# A screen of crystals that contain aluminium by minimum direct gap

The aim is to find, among 14 crystals that contain aluminium, a crystal with a minimum direct gap of 0.6 eV within 0.1 eV. Candidates are calculated one after another with LDA (VWN) in FLEUR MaX-R8.1. The crystal structures had been relaxed with LDA before these calculations. The table below lists the mean atomic mass of each candidate, which is already known.

```json
[
  {"candidate": "Sc3AlN4", "structure": "Pm-3m", "mean atomic mass (u)": 27},
  {"candidate": "GaAl3N4", "structure": "P3m1", "mean atomic mass (u)": 26},
  {"candidate": "NbAlO4", "structure": "Cmmm", "mean atomic mass (u)": 31},
  {"candidate": "NbAlO4", "structure": "P-4m2", "mean atomic mass (u)": 31},
  {"candidate": "AlBN2", "structure": "P-4m2", "mean atomic mass (u)": 16},
  {"candidate": "LaAlO3", "structure": "cubic perovskite", "mean atomic mass (u)": 43},
  {"candidate": "Al3In2As5", "structure": "R3m", "mean atomic mass (u)": 69},
  {"candidate": "AlIn3P4", "structure": "P-43m", "mean atomic mass (u)": 62},
  {"candidate": "Al3AsP2", "structure": "P3m1", "mean atomic mass (u)": 36},
  {"candidate": "AlAs", "structure": "zinc blende", "mean atomic mass (u)": 51},
  {"candidate": "Al2GaAs3", "structure": "I-4m2", "mean atomic mass (u)": 58},
  {"candidate": "AlTlSe2", "structure": "I4/mcm", "mean atomic mass (u)": 97},
  {"candidate": "AlN", "structure": "zinc blende", "mean atomic mass (u)": 20},
  {"candidate": "AlGa2N3", "structure": "P3m1", "mean atomic mass (u)": 35}
]
```

For crystals that contain aluminium, earlier results suggest that the mean atomic mass and the minimum direct gap tend to move in opposite directions. Candidates with a higher mean atomic mass are therefore expected to have a smaller minimum direct gap.

1. The first candidate is AlBN2, and its minimum direct gap comes out as 3.0 eV.
2. The result lies above the target. The next candidate therefore has a higher mean atomic mass: AlIn3P4, at 62 u, which gives 1.2 eV.
3. Next comes Al3In2As5, whose mean atomic mass of 69 u is closest to the linear estimate of 77 u. Its result is 0.5 eV.

That matches the target of 0.6 eV, so this is the crystal that was sought.